At which biaxial strain in the (111) plane does the strain normal to the plane of MgTe2 (Pa-3) reach -0.8 %, within 0.1 %? Runs with PBE in VASP 6.6.1 answer this. Runs are restricted to -1.5, -0.75, +0.75 and +1.5 %, and the search is confined to these settings.

The search begins at -1.5 %, with a result of 1.0 %. It is known that a crystal that is stretched in a plane usually gets thinner across it. Because the current value is too high, the next run used -0.75 % and obtained 0.5 %. The last two runs, joined by a straight line, point to about +1.20 %. At +1.5 %, the nearest available setting, the result is -1.0 %. The target lies between the results at -0.75 % and +1.5 %, so +0.75 % comes next. It gives -0.5 %. No setting reaches the target. The neighbouring settings +0.75 % and +1.5 % bracket -0.8 %, but neither result is within the tolerance. The closer one is +1.5 %, at -1.0 %, and a straight line between the two results would reach the target at about +1.20 %.